Among 11 films that contain barium, which has an electron affinity of 2.096 eV, within 0.200 eV? To find out, we calculated the electron affinity of one candidate at a time with HISS in the unnamed plane-wave code. The geometries entering these calculations come from a prior relaxation with PBEsol.

Below, the candidates are listed together with their band gap from earlier calculations.

```
candidate	film	band gap (eV)
Ba6Sr5Ca4S15(100)	11 Å, Ca at the surface	3.0
BaCaCu2O3(100)	13 Å, Ca at the surface	3.6
Ba2CuP2Se2O6(001)	13 Å, Se at the surface	0.6
BaCu2PbO3(100)	13 Å, Pb at the surface	2.3
Ba6Sr5Pb4S15(100)	11 Å, Pb at the surface	1.8
BaSrCu2O3(100)	13 Å, Sr at the surface	3.7
Ba2CuP2O8(001)	13 Å, O at the surface	4.7
Ba2Cu2O3(100)	13 Å, Ba at the surface	3.8
Ba2SrS3(100)	11 Å, Ba at the surface	3.0
Ba2CuP2S2O6(001)	13 Å, S at the surface	2.0
Ra4Ba6Sr5S15(100)	11 Å, Ra at the surface	3.0
```

For films that contain barium, earlier results indicate that the electron affinity is mostly smaller where the band gap is larger. The choice of candidates follows this trend.

Starting with BaCu2PbO3(100), we obtain an electron affinity of 3.161 eV.

This is too high, so the next candidate should have a larger band gap. We chose Ba6Sr5Ca4S15(100), with a band gap of 3.0 eV, which gives 2.209 eV.

With this result, the crystal is identified after two runs.